Problem: at which biaxial strain in the (001) plane does the strain normal to the plane of HfTi3O8 (Cmmm) reach −0.706 %, within 0.070 %? We answer this with calculations using SevenNet-l3i5 in SevenNet. The calculations are limited to the settings -1, -0.5, +0.5 and +1 %.

Start with a run at −1 %. This gives 0.744 %. The value so far is too high. We know that a crystal that is stretched in a plane usually gets thinner across it. This tells us which side to search. The next setting is +0.5 %, and it gives −0.353 %.

We draw a straight line through the last two results. It meets the target near +0.98 %. We run at +1 %, the closest setting, and get −0.691 %. The tolerance is met. The search took three runs.